Identification of a crystal with a specified band gap among crystals that contain bismuth

Among 10 crystals that contain bismuth, a crystal is sought whose band gap is 1.9 eV, to within 0.1 eV. For this purpose the band gap is calculated candidate by candidate with r2SCAN using VASP 6.6.1.

Values of the mean nearest-neighbour distance are available from earlier calculations for all candidates and are summarised in the following table.

```
candidate	structure	mean nearest-neighbour distance (Å)
La4Bi3	I-43d	3.290
TlBi2	P6/mmm	3.338
AlBiO3	P-3m1	2.136
Ba2NbBiO6	I4/m	2.188
InAg9AuBi	Amm2	2.914
CaMg2BiN	P4/mmm	2.444
Zr2BiAs3S12	Pm	2.286
InB2Bi2As	Cm	2.290
Bi5Sb3Se12	Pm	2.721
Ca8Bi3AsO2	Amm2	2.672
```

The selection makes use of the observation, from earlier results for crystals that contain bismuth, that a larger mean nearest-neighbour distance is mostly accompanied by a smaller band gap.

For the first candidate, Zr2BiAs3S12, the calculation gives 0.9 eV. A crystal with a smaller mean nearest-neighbour distance is needed because the last value is too low. The choice falls on AlBiO3 (mean nearest-neighbour distance 2.136 Å), which gives 1.9 eV. With this, the crystal that was sought has been found.